Calculations with PBE in the unnamed code are used to find the share of Si replaced by Al at which the lattice parameter b of HfTiSi4 (C2/m) comes to 3.6348 Å, to within 0.0010 Å. Calculations are available only at 0, 4.17, 6.25 and 12.5 %.

Starting at 0 %, the calculation gives 3.6214 Å. A value that is too low at the very edge of the range leaves only one direction open. Accordingly, 6.25 % is tried next, with a result of 3.6376 Å.

The results at 0 % and 6.25 % lie on either side of the target. A run at 4.17 %, which falls between them, gives 3.6308 Å. The search ends without a setting that satisfies the tolerance. Settings 4.17 % and 6.25 % are neighbours, and the target of 3.6348 Å lies between their results. Of these, 6.25 % comes closest, at 3.6376 Å. Interpolating linearly, the target would be reached near 5.4 %.